Using PBE in CP2K, I searched for the strain along [1-100] under uniaxial stress at which the transverse strain of HfNbCN (R3m) equals -0.570 %, within a tolerance of 0.070 %. Please keep in mind that the runs are restricted to -3, -1.5, +1.5 and +3 %.

The first run, at +1.5 %, gave -0.358 %. With the result too high, I relied on the fact that a crystal that is stretched in one direction usually shrinks across it. That points towards +3 %, which gave -0.699 %. I was not able to find a setting that reaches the target. The results for +1.5 % and +3 %, which are adjacent among the available settings, bracket -0.570 % without either being within the tolerance. The closest result is that of +3 %, -0.699 %. On a straight line between the two, the target would be reached at about +2.4 %.